**Search over biaxial strain in the (001) plane for a chosen maximum zone-centre phonon frequency without LO shift of V6PtSi (Pm-3)**

Search over biaxial strain in the (001) plane for V6PtSi (Pm-3): the maximum zone-centre phonon frequency without LO shift should come to 314.3 cm⁻¹ within 2.0 cm⁻¹. Calculations: PBE, VASP 6.6.1. The available settings are -2.25, -1.5, -0.75 and 0 %, and no runs can be made at other values.

The first run, at −0.75 %, gives 327.5 cm⁻¹. Too high. One run does not show which way to go, so a second run is made at −2.25 %: 354.3 cm⁻¹. From a linear estimate, the target lies at about −0.01 %. Running the nearest setting, 0 %: 314.7 cm⁻¹. That lies close enough to the target of 314.3 cm⁻¹, and the search stops here after three runs.